## Finding a target net spin moment per atom among films that contain iron

Goal: among 13 films that contain iron, find one with a net spin moment per atom of 0.589 μB within 0.050 μB. Each candidate is calculated in turn with PBE using GPAW.

The density of states near the Fermi level of each candidate is known from earlier calculations, as listed below.

| candidate | crystal structure | film | DOS within 0.2 eV of the Fermi level (states/eV per atom) |
|---|---|---|---|
| Fe4Ni3(110) | C2/m | 7.9 Å | 1.06 |
| Fe3CoNi2(010) | C2/m | 5.4 Å | 1.12 |
| MnFeGe4(100) | I422 | 5.9 Å | 0.63 |
| Fe2Co(110) | Cmme | 3.5 Å | 0.97 |
| Fe2SiGe(001) | P2_1 | 9.2 Å | 0.80 |
| Fe2Si(10-10) | P-3m1 | 10.2 Å | 0.69 |
| Fe2Ru5(110) | – | 9 Å, Fe at the surface | 1.36 |
| FeSe(10-10) | wurtzite | 10.1 Å | 0.68 |
| GaFe3(111) | Cu3Au type | 4.2 Å | 1.15 |
| FeCoPd(100) | I4mm | 4.3 Å | 0.93 |
| MnFeGe2(001) | P2_1 | 14.1 Å | 0.64 |
| FeSbO4(110) | I4_1md | 4.7 Å | 0.20 |
| Al3Fe2(0001) | – | 12 Å, Fe at the surface | 1.12 |

Among films that contain iron, earlier results show that a higher density of states near the Fermi level mostly goes with a larger net spin moment per atom, and the choice follows this.

For Fe2SiGe(001), the first candidate, the net spin moment per atom is 0.799 μB. Too high. Turning to a lower density of states near the Fermi level, the next candidate is Fe2Si(10-10) (0.69 states/eV per atom), which gives 1.029 μB. The result for Fe2Si(10-10) moved away from the target, against the rule of thumb, so density of states near the Fermi level is not all that counts. The search goes on. With the value too high, MnFeGe4(100) is tried next for its lower density of states near the Fermi level of 0.63 states/eV per atom. Result: 0.618 μB. This is the crystal that was looked for. It meets 0.589 μB, and the search needed three runs.